Band gap screening across crystals that contain indium

The task is to find which of 12 crystals that contain indium has a band gap of 1.77 eV, within 0.05 eV. Single-candidate runs with HSE06@PBE in GPAW 26.7.0 are used. Lattice parameters and atomic positions come from an earlier relaxation with PBE. Known mean atomic mass of the candidates:

```
candidate             mean atomic mass (u)
Al2InAs3 (P3m1)                      65.59
Ga3In2P5 (Cm)                        59.37
GaInAsP (I2_12_12_1)                 72.61
Al3GaIn2P5N (P31m)                   45.77
InP (R-3m)                           72.90
GaIn3Cd2O8 (R-3m)                    54.79
AlInP2 (P-4m2)                       50.94
Y3Al2InN6 (P3m1)                     43.30
InBN2 (R-3m)                         38.41
Al3GaIn4N8 (Pm)                      45.13
YInSiGeO7 (P1)                       37.86
Ga2In4AsP5 (Pm)                      69.04
```

Earlier results for crystals that contain indium show that those with a higher mean atomic mass mostly have a smaller band gap. This guides the choice of candidates.

Starting with InP gives 1.10 eV.

Too low. Moving to a lower mean atomic mass, Al2InAs3 (65.59 u) is calculated next and gives 1.33 eV.

A straight line through the previous two results gives a mean atomic mass of about 51.61 u for the target. Next is AlInP2 (50.94 u), the nearest remaining, with 2.30 eV.

From the last two results, a linear estimate places the target at a mean atomic mass of about 58.94 u. The candidate nearest to this is Ga3In2P5, with a mean atomic mass of 59.37 u. It gives 1.73 eV.

With a deviation from 1.77 eV inside the tolerance, this crystal is the one sought.